### Which of the films that contain mercury has the required ionisation energy

Among 12 films that contain mercury, we seek one whose ionisation energy is 5.435 eV, to within 0.060 eV. Each candidate is calculated in turn with r2SCAN, using the unnamed code.

The band gap of each candidate is known from earlier calculations and is listed in the following table.

| candidate | crystal structure | film | band gap (eV) |
|---|---|---|---|
| Hg2SeS(11-20) | P3m1 | 4.2 Å | 1.58 |
| Cd2Hg2Te3Se(11-20) | R3m | 4.6 Å | 1.81 |
| MgZnHgTe3(11-20) | P3m1 | 6.7 Å | 1.86 |
| Zn2CdHg3Se3S3(10-10) | P31m | 6.2 Å | 2.07 |
| KHgAs(11-20) | P6_3/mmc | 4.5 Å | 1.39 |
| Zn2CdHg2Te5(010) | Imm2 | 8.9 Å | 1.22 |
| HgSO4(100) | Pmn2_1 | 6.6 Å | 2.07 |
| Sr3Hg2PbCl12(11-20) | – | 8 Å, Hg at the surface | 2.72 |
| Ga2HgSe2(010) | – | 9 Å, Se at the surface | 1.09 |
| ZnHg2SeS2(11-20) | P3m1 | 8.3 Å | 1.31 |
| MgHgS2(010) | Cm | 10.3 Å | 2.04 |
| CdHgS2(100) | Pna2_1 | 14.3 Å | 1.16 |

Earlier results for films that contain mercury show that those with a larger band gap mostly have a higher ionisation energy as well. This guides the choice of the next candidate.

For KHgAs(11-20), the first candidate, the ionisation energy is found to be 2.847 eV. This is too low, so a crystal with a larger band gap is taken next: Sr3Hg2PbCl12(11-20), with a band gap of 2.72 eV. It gives 6.611 eV. This is too high, so a crystal with a smaller band gap is taken next: Zn2CdHg3Se3S3(10-10), with a band gap of 2.07 eV. It gives 6.188 eV. The result exceeds the target. We therefore turn to Cd2Hg2Te3Se(11-20), whose band gap is smaller at 1.81 eV, and obtain 5.473 eV. The result matches the target of 5.435 eV within the tolerance, so this is the crystal we were looking for.